Targeting a prescribed mean nearest-neighbour distance of ScS (rock salt) via the biaxial strain in the (111) plane

Objective: the biaxial strain in the (111) plane at which ScS (rock salt) has a mean nearest-neighbour distance of 2.6447 Å, to within 0.0020 Å. Method: PBE as implemented in CP2K 2026.2. Calculations are available only at the following settings: 0, +1.5, +3 and +4.5 %.

At 0 %, the initial calculation yields 2.6018 Å. The result so far is too low. Given that stretching a crystal usually moves its atoms apart, +3 % is chosen next and yields 2.6289 Å. The linear estimate is +4.7 %. The nearest setting, +4.5 %, is calculated next and gives 2.6448 Å. As this is within tolerance of the target value, no further runs are needed.